At which thickness of a film with (10-10) faces does W2Mo (CdI2 type) attain a density of states near the Fermi level of 0.658 states/eV per atom, within 0.020 states/eV per atom? The question was addressed by a series of PBEsol calculations in VASP 6.6.1. Only the settings 3.9, 7.7, 11.6 and 15.4 Å can be used for the runs.

An initial calculation at 7.7 Å resulted in 0.884 states/eV per atom.

As the result lies above the target and the trend is not yet known, a second point was calculated at 11.6 Å, with the result 0.665 states/eV per atom. The required value of 0.658 states/eV per atom is reproduced within the tolerance. No further settings were tried.